Here we look for a crystal with a density of states near the Fermi level of 0.6 states/eV per atom, within 0.1 states/eV per atom, among 12 crystals that contain cobalt. One candidate at a time is calculated with PBEsol using VASP. Since the mean nearest-neighbour distance of each candidate was calculated earlier, we can list it right away:

```
candidate          mean nearest-neighbour distance (Å)
ZrCoN2 (R-3m)                                   2.1249
Co3Ni2Pt3 (Pmm2)                                2.5387
CoPtMo6 (Pm-3)                                  2.4836
Zr2InCo2 (P4/mbm)                               2.6299
CoCu5AgPt (Pmm2)                                2.5175
FeCoCuPd (Pmmm)                                 2.5189
Al3CoNi (Imm2)                                  2.3912
CoSi2 (fluorite)                                2.3007
CoIrRuSi6 (P3m1)                                2.3498
MnCoPd6 (P4/mmm)                                2.6893
CoNiPdSi6 (P3m1)                                2.3101
TaCoNiRu (F-43m)                                2.5745
```

What do earlier results for crystals that contain cobalt tell us? Mostly, a larger mean nearest-neighbour distance goes together with a higher density of states near the Fermi level, and we will let this guide the choice.

The first candidate is CoPtMo6, and its density of states near the Fermi level comes out as 1.1 states/eV per atom. The value lies above the target. A crystal with a smaller mean nearest-neighbour distance is therefore next: CoSi2, whose mean nearest-neighbour distance is 2.3007 Å. It gives 0.3 states/eV per atom. A straight line through the last two results puts the target at a mean nearest-neighbour distance of about 2.3693 Å. Among the crystals left, CoIrRuSi6 comes nearest (2.3498 Å), and it gives 0.4 states/eV per atom. From the last two results, a linear estimate points to a mean nearest-neighbour distance of roughly 2.4480 Å. We try Al3CoNi, whose mean nearest-neighbour distance of 2.3912 Å is nearest, and obtain 0.6 states/eV per atom. This is the crystal we were looking for, so the search is finished.